To find which of 14 crystals that contain cadmium has an effective electron mass within 0.01 mₑ of 0.53 mₑ, I calculated the candidates in turn with LDA, using GPAW. The structures themselves come from an earlier relaxation with PBEsol. From earlier calculations, the minimum direct gap of each candidate is already known:

| candidate | minimum direct gap (eV) |
|---|---|
| Mg2ZnCdS4 (Pm) | 1.88 |
| ZnBeCdTe3 (P3m1) | 1.05 |
| Cd3Te2S (I-4m2) | 0.36 |
| Zn3CdTe4 (P3m1) | 0.76 |
| Cd6SeS5 (P3m1) | 0.56 |
| Cd2SeS (P3m1) | 0.47 |
| Ga2CdO4 (Cc) | 0.98 |
| SrCdS2O8 (Amm2) | 3.24 |
| CdSe (wurtzite) | 0.41 |
| Mg3CdTe4 (Cm) | 1.65 |
| AlCd2AgTe4 (I-42m) | 0.73 |
| Cd6TeSe3S2 (P31m) | 0.60 |
| Mg3Cd3SeS5 (P3m1) | 1.46 |
| Be3Cd3SeS5 (P3m1) | 1.47 |

I chose with one rule in mind: for crystals that contain cadmium, earlier results show the minimum direct gap and the effective electron mass mostly rise together, so a larger minimum direct gap points to a larger effective electron mass.

I started with ZnBeCdTe3, whose effective electron mass came out at 0.10 mₑ.

Too low. Next I took SrCdS2O8, whose minimum direct gap is larger (3.24 eV), and got 0.53 mₑ.

So this is the crystal I was looking for, and I stopped after two runs.